Here it is shown how one of 16 crystals that contain aluminium can be found with a band gap within 0.070 eV of 0.738 eV. Each calculation is made with PBEsol in VASP and covers a single candidate. The table below gives the mean nearest-neighbour distance for each candidate, as obtained in earlier calculations.

```
candidate             mean nearest-neighbour distance (Å)
Al6Ni4CuPt (Pm)                                    2.4878
La2AlBiO6 (Fm-3m)                                  2.0986
LaAlAsP (Pmm2)                                     2.6071
Y6AlGaC2 (Fm-3m)                                   2.6107
AlB4Sb4N (R3m)                                     2.0892
YAl5N6 (P2/m)                                      2.0370
Y3AlGa2N6 (Cm)                                     2.0086
Al2Ga3InAs4N2 (Cm)                                 2.1295
Al4CuRu (C2/m)                                     2.5871
Sr2AlCdHg4 (R-3m)                                  3.1487
YSc3Al2N6 (Pm)                                     2.0396
Al2In3As5 (Cm)                                     2.5265
AlGa2Bi3 (I-4m2)                                   2.7432
AlGaNi2Cu2Ru2 (P4mm)                               2.4779
Al3In4As4P3 (R3m)                                  2.4680
Zn2Al3InSe8 (C2)                                   2.4279
```

Among crystals that contain aluminium, a larger mean nearest-neighbour distance has mostly been found together with a smaller band gap in earlier results. The search is guided by this rule. To begin with, the band gap of AlGaNi2Cu2Ru2 is calculated. It is 0.000 eV. A smaller mean nearest-neighbour distance should bring the value up, so Al2Ga3InAs4N2 is chosen, with 2.1295 Å. Its result is 0.721 eV. The target of 0.738 eV is met by Al2Ga3InAs4N2, for which 0.721 eV is obtained. In total, two runs were needed.